Question: which of 12 crystals that contain indium reaches a band gap of 0.36 eV, within 0.06 eV? Candidates are taken one by one and calculated with PBEsol+D3(BJ) in SIESTA 5.4.2. For every candidate the mean atomic mass is known in advance. It is given in the table below.

| candidate | structure | mean atomic mass (u) |
|---|---|---|
| InN | zinc blende | 64 |
| Al3InO6 | R3 | 29 |
| Ga2InP3 | Imm2 | 58 |
| AlIn2SbAs2 | Imm2 | 88 |
| Sr2In2O5 | Ima2 | 54 |
| GaIn4Sb3As2 | Cm | 104 |
| InAs | wurtzite | 95 |
| AlGa3In2N6 | Cm | 46 |
| Al2InP3 | Imm2 | 44 |
| In7As3P4 | Cm | 82 |
| In4SbAs2P | Amm2 | 95 |
| AlIn2As2P | Imm2 | 73 |

In previous results for crystals that contain indium, the band gap is mostly smaller when the mean atomic mass is higher. That trend guides which candidate to try. Candidate 1 is AlIn2SbAs2. The calculation gives 0.16 eV. Too low, so a lower mean atomic mass is wanted next. AlIn2As2P, with 73 u, gives 0.68 eV. Through the last two results a straight line suggests a mean atomic mass near 82 u. In7As3P4, at 82 u, is the nearest of the remaining candidates and gives 0.38 eV. The result is within the tolerance. This is the crystal we were searching for.